**Search among crystals that contain iodine for a set effective electron mass**

Search among 10 crystals that contain iodine for an effective electron mass of 0.18 mₑ, tolerance 0.01 mₑ. Method: LDA in SIESTA, one candidate per run. Band gap for each candidate, known from earlier calculations:

| candidate | band gap (eV) |
|---|---|
| MgScTe2I (I-4m2) | 0.7 |
| Be2PI (P3m1) | 1.4 |
| Na2HI (P4/mmm) | 2.7 |
| InI (Cmcm) | 0.8 |
| ScSnSe2I (I-4m2) | 0.5 |
| ScGeSe2I (I-4m2) | 0.8 |
| ScPbSe2I (I-4m2) | 0.8 |
| Rb3Ge3I6Br2Cl (Cm) | 0.4 |
| Zn2AsI (R3m) | 0.3 |
| CaMgAsI (Pmm2) | 1.1 |

Guide for the choice: among crystals that contain iodine, a larger band gap has mostly come with a larger effective electron mass in earlier results. The first run is on CaMgAsI. It gives 0.20 mₑ. Too high. Next is a crystal with a smaller band gap: InI, at 0.8 eV. It gives 0.17 mₑ. The target was 0.18 mₑ. This crystal meets it, so the search stops.